At what biaxial strain in the (001) plane does TiMoTe4 (P4/mmm) reach a maximum atomic spin moment of 1.17 μB, to within 0.01 μB? I run vdW-DF-cx calculations in VASP to answer that. For the structures, I rely on relaxations done with PBEsol before the present calculations. Keep in mind that the setup allows -1.5, -0.75, 0, +0.75 and +1.5 % and nothing else.

I start at 0 % and get 1.21 μB. Too high so far, and one point does not show which way to move. A second run at +0.75 % gives 1.25 μB.

A straight line through the last two results points to about −0.75 %. I run −0.75 %, the closest setting available, and it gives 1.15 μB. Although 1.17 μB falls between the results for the neighbouring settings −0.75 % and 0 %, neither of them comes within the tolerance, so the search ends without a match. Of the two, −0.75 % comes closest with 1.15 μB, and interpolating linearly between them puts the target near −0.50 %.